Using PBEsol in VASP, we calculate the work function of 11 films that contain aluminium one at a time until we find one at 4.430 eV, within 0.040 eV.

We start from the mean nearest-neighbour distance of each candidate, which earlier calculations provide:

| candidate | crystal structure | film | mean nearest-neighbour distance (Å) |
|---|---|---|---|
| AlCu(11-20) | R-3m | 6.9 Å | 2.528 |
| ZrAl2(10-10) | P6_3/mmc | 4.6 Å | 2.708 |
| Al2NiCuPt(11-20) | P3m1 | 6.1 Å | 2.431 |
| Ti2Al3Co5(110) | – | 10 Å, Ti at the surface | 2.427 |
| Al6Co2RhRu3(100) | P2/m | 18.6 Å | 2.504 |
| Al2NiPt(110) | P4/mmm | 6.3 Å | 2.498 |
| Mn2AlAu(110) | Pmmm | 6.7 Å | 2.641 |
| AlCo(110) | CsCl type | 6.0 Å | 2.415 |
| Al3Ir(111) | Cu3Au type | 13.3 Å | 2.654 |
| Al5Cu4Au(010) | Cm | 6.2 Å | 2.492 |
| HfAl2(10-10) | P6_3/mmc | 13.5 Å | 2.713 |

Within films that contain aluminium, earlier results link a larger mean nearest-neighbour distance to a smaller work function in most cases. This relation shapes the choice of candidates.

1. The first candidate is Al2NiPt(110), and its work function comes out as 4.798 eV.
2. Too high. We therefore moved to a larger mean nearest-neighbour distance and took Mn2AlAu(110), with 2.641 Å. It yields 4.661 eV.
3. That is too high, so the next candidate should have a larger mean nearest-neighbour distance. We chose ZrAl2(10-10), whose mean nearest-neighbour distance is 2.708 Å, and it gives 3.900 eV.
4. A straight line through the last two results puts the target at a mean nearest-neighbour distance of about 2.661 Å. Of the remaining candidates, Al3Ir(111) (2.654 Å) comes nearest, and it gives 4.452 eV.

This is within the tolerance, so this crystal is the one sought.